Calculations with PET-MAD-S 1.6+D3(BJ), done in UPET, are used to find the pressure at which the mean nearest-neighbour distance of HgSO4 (F-43m) comes to 1.5497 Å, within a tolerance of 0.0020 Å. For reference, the available settings are 0, 2, 4, 6 and 8 GPa, and no others.

The first run, at 0 GPa, gives 1.5844 Å. A value that is too high calls for a change of setting, and pressure usually brings the atoms closer together. The next choice is 4 GPa, with a result of 1.5650 Å. A linear estimate based on the two most recent runs points to about 7.2 GPa. Running at the nearest setting, 8 GPa, gives 1.5499 Å. With this, the target of 1.5497 Å is reached within the tolerance, and no further runs are needed.